Finding the biaxial strain in the (10-10) plane that gives GaInBiSb (R3m) a chosen mean nearest-neighbour distance

The question is which biaxial strain in the (10-10) plane brings the mean nearest-neighbour distance of GaInBiSb (R3m) to 2.764 Å, within 0.002 Å. Runs with PBEsol in VASP are used to find it. Each calculation must use one of the settings -1.5, 0, +1.5 and +3 %. Settings outside this list are not available.

At -1.5 %, the result is 2.734 Å. It is known that stretching a crystal usually moves its atoms apart. With the current value too low, this fixes the side on which the next setting lies. The run at +1.5 % gave 2.765 Å. The result meets the target of 2.764 Å within the tolerance. No further run is needed, and the search ends after two runs. Between the runs, the value 2.764 Å is crossed at about +1.40 %, according to interpolation.